This section follows a search for the pressure that gives Ta2O5 (I4/mmm) a minimum direct gap of 1.67 eV, within 0.01 eV, the minimum direct gap being calculated with PBEsol in GPAW. Runs are possible at no settings other than 0, 2.5, 5 and 7.5 GPa, so the question can be answered only to within the spacing of this set.

Starting at 0 GPa, one obtains 1.58 eV.

The search began at an end of the available settings, where the result proved too low. With every remaining option on the opposite side, the natural next step was 5 GPa, and it produced 1.67 eV.

The result falls within the tolerance of the target, and the search is complete after two runs.